Which of 11 crystals that contain lithium has a formation energy of -2.240 eV/atom, within 0.100 eV/atom? The formation energy is calculated with PBE in CP2K, one candidate at a time. For each candidate, the volume per atom is known from earlier calculations. The table shows these values.

```
candidate,volume per atom (Å³)
LiZn3SbO6 (R-3c),12.349
Li4Pt (Im-3m),19.724
LiNbO3 (R3c),10.984
Na2Li3F5 (I4/mmm),10.608
Li3In (I4/mmm),18.648
Li2NbAgS4 (P-42m),28.123
LiYTeO (P3m1),21.613
LiYSeO (P3m1),19.267
LiYSO (P3m1),18.009
Li2ZrAlBO6 (R3m),13.087
LiAlO2 (P4_12_12),10.722
```

We rely on a trend seen in crystals that contain lithium. There, the formation energy is mostly higher when the volume per atom is larger. The trend applies only to crystals that contain lithium.

The first candidate is LiNbO3. Its formation energy comes out at -2.557 eV/atom. Too low. Next comes Li2ZrAlBO6, whose volume per atom is larger at 13.087 Å³. Its result is -2.458 eV/atom. Drawing a straight line through the last two points gives a volume per atom near 17.718 Å³. LiYSO, at 18.009 Å³, is the nearest remaining choice. It yields -2.311 eV/atom. Its result lies within the tolerance of the target value, -2.240 eV/atom. This crystal is the one sought.